### Screening crystals that contain tin by minimum direct gap

The task is to find, among 16 crystals that contain tin, one with a minimum direct gap of 0.835 eV, to within 0.100 eV. Each candidate needs its own r2SCAN calculation in VASP. The table below lists the mean nearest-neighbour distance of each candidate, taken from earlier calculations.

\begin{tabular}{lr}
\hline
candidate & mean nearest-neighbour distance (Å) \\
\hline
Sn5PbTe6 (C2/m) & 3.176 \\
ZrSnPb2O6 (Fm-3m) & 2.221 \\
ZnSnSb2 (I-42d) & 2.693 \\
NaLaSn2O6 (P4/mmm) & 2.175 \\
Sn3PbTe4 (Pm-3m) & 3.208 \\
CaSn2PbO6 (Pmm2) & 2.122 \\
Hf2Sn2SeS7 (Cm) & 2.553 \\
Si5Sn (Imm2) & 2.387 \\
Si4Ge5Sn (Cm) & 2.417 \\
GeSn3O8 (P312) & 1.849 \\
K2SnBr6 (P2\_1/c) & 2.787 \\
GeSn2Te2Se (P3m1) & 2.909 \\
AgSnBO4 (I-4) & 1.670 \\
HfSnO4 (Cmmm) & 2.069 \\
Rb2SnPbF6 (P4/mmm) & 2.544 \\
CdSnTeSe (Ima2) & 2.832 \\
\hline
\end{tabular}

We pick candidates with a simple rule that holds for crystals that contain tin: a larger mean nearest-neighbour distance usually comes with a smaller minimum direct gap.

Sn5PbTe6 comes first, with a minimum direct gap of 0.254 eV.

The result lies below the target. You move to a smaller mean nearest-neighbour distance and pick GeSn2Te2Se (2.909 Å), which yields 0.514 eV.

From a linear estimate, the target sits at a mean nearest-neighbour distance of about 2.579 Å. Hf2Sn2SeS7, with 2.553 Å, is the nearest candidate left and gives 0.607 eV.

The last two points suggest, on a straight line, a mean nearest-neighbour distance of roughly 1.680 Å. Among the remaining crystals AgSnBO4 is closest, at 1.670 Å. Its result is 1.504 eV.

A straight line through the two latest results reaches the target at a mean nearest-neighbour distance of about 2.329 Å. The best match left is Si5Sn (2.387 Å), and it yields 0.781 eV.

The value is close enough to 0.835 eV, so this crystal is the answer.